# Picking a crystal with a set formation energy from crystals that contain strontium

Calculations with r2SCAN, run in VASP 6.6.1, are made one candidate at a time to find which of 10 crystals that contain strontium reaches a formation energy of -1.97 eV/atom, within 0.09 eV/atom. Already available for all candidates is the mean atomic mass, shown in the table.

```
candidate,structure,mean atomic mass (u)
Sr3CrN3,P6_3/m,51.0
BaSrNb6O12,R3m,48.7
BaSrTi2O6,R3m,41.7
SrSO3,P2_1/m,33.5
Sr2TiSnO6,Pmm2,43.8
SrLa3Bi2,Immm,153.7
Sr2HfSnO6,P4/mmm,56.8
Sr4Cu4Se2SOF4,I4mm,55.4
Ba3SrS6,Imm2,69.2
Sr2MnWO6,Fm-3m,51.0
```

Earlier results for crystals that contain strontium show that those with a higher mean atomic mass mostly have a higher formation energy. This guides the choice of candidates.

We start with SrSO3, which gives -2.41 eV/atom. The result lies below the target. The next candidate therefore has a higher mean atomic mass: Sr2MnWO6, at 51.0 u, which gives -2.79 eV/atom. The result for Sr2MnWO6 moved away from the target, against the rule of thumb, so the mean atomic mass does not account for everything. The search goes on. To bring the value up, the search moves to a higher mean atomic mass. With 69.2 u, Ba3SrS6 is chosen, and it gives -1.92 eV/atom. The result is close enough to -1.97 eV/atom, so this crystal is the one the search was looking for.